Here is the search for a Young's modulus of 61.42 GPa, within 6.00 GPa, among 14 crystals that contain barium. The Young's modulus was calculated for one candidate at a time, with MACE-MPA-0 in MACE. From earlier calculations, the volume per atom of each candidate is as follows:

```
candidate      structure  volume per atom (Å³)
BaSrHfTiO6      P4_2/mmc                 13.60
Ba2TiPbO6           Amm2                 15.28
BaSrCa2Sb2O         I4mm                 29.54
BaSrHfTaO6         F-43m                 14.15
BaCuRuAs2          I-4m2                 21.51
BaSr2Ru3O9        P4/mmm                 12.88
Ba4TiRuSn2O12     I4/mmm                 13.98
BaCaZr2O6           Cmcm                 14.49
BaEu3O4            Pm-3m                 18.08
BaEuO2            P4/mmm                 19.54
Ba4Se3S            Pm-3m                 36.29
BaRu2PbO6         P4/mmm                 13.14
CsBaBr3             Pnma                 43.79
Ba4AlGa3Si4H4       P3m1                 20.89
```

Earlier results for crystals that contain barium show that those with a larger volume per atom mostly have a lower Young's modulus, and I used that to guide the choice.

1. The search began with BaSrHfTiO6, giving 252.74 GPa.
2. Since the result is above the target, I picked CsBaBr3, whose volume per atom is larger, at 43.79 Å³. It came out at 14.04 GPa.
3. A straight line through the last two results puts the target at a volume per atom of about 37.80 Å³. Of those left, Ba4Se3S comes nearest with 36.29 Å³, and it gave 60.37 GPa.

So this is the crystal in question, and the search ended after three runs.